# Reaching a set band gap in MgSiO3 (C2/m) by adjusting the thickness of a film with (100) faces

This section searches for the thickness of a film with (100) faces at which MgSiO3 (C2/m) has a band gap of 2.887 eV, within 0.020 eV. The runs use PBE in GPAW 26.7.0 with local orbitals. Results are available for 5.2, 10.4, 15.6 and 20.8 Å, and nowhere in between.

At 15.6 Å, the starting run gives 2.963 eV. One run cannot show the direction, and this one came out too high. The next run, at 10.4 Å, gives 2.881 eV. With the target of 2.887 eV met within the tolerance, the search ends.